Which pressure gives the target minimum direct gap in NaCl (rock salt)

The question is what pressure brings the minimum direct gap of NaCl (rock salt) to 5.5 eV, give or take 0.1 eV. It is settled by AM05 calculations in ABINIT 10.8.3. Runs are possible only at 0, 2, 4, 6 and 8 GPa.

The search begins at 0 GPa, which gives 5.0 eV.

The first run used the setting at one end of the range, and its value was too low. Only settings on one side remain, so 4 GPa is next. It gives 5.5 eV. This lies close enough to the target of 5.5 eV, and the search stops after two runs.